The aim is to find which of 8 crystals of the CsCl type has a Young's modulus of 59.8 GPa, to within 9.0 GPa. The Young's modulus is calculated for one candidate at a time with rev-vdW-DF2 in VASP 6.6.1. The volume per atom of each candidate is known from earlier calculations and is listed below.

```
candidate,volume per atom (Å³)
TlI,37.1
AlCo,11.4
AlRu,13.4
AlNi,11.9
AlIr,13.6
YZn,22.3
RuSi,12.6
YIn,26.0
```

The choice is guided by earlier results for crystals of the CsCl type, in which a larger volume per atom usually accompanies a lower Young's modulus.

The search starts with YZn, which gives 85.6 GPa. With the value above the target, a candidate with a larger volume per atom is needed, and YIn (26.0 Å³) gives 58.3 GPa. This crystal is therefore the one being looked for.